You wanted to know what strain along [010] under uniaxial stress brings the volume per atom of SiO2 (Cc) to 16.18 Å³, give or take 0.02 Å³. I ran PET-OMat-S calculations in UPET 0.3.1 to find out. We can run at 0, +1, +2 and +3 %, but not at anything in between or beyond those.

To begin with I did a run at 0 % and got 15.71 Å³. So far the value had come out too low. As stretching a crystal usually gives it more volume, the sensible next step was +1 %, and that run gave 15.86 Å³. Going by a straight line through the two most recent runs, the target should lie near +3.1 %. I used the nearest available setting, +3 %, which gave 16.19 Å³. That falls within the tolerance, so no further runs were needed.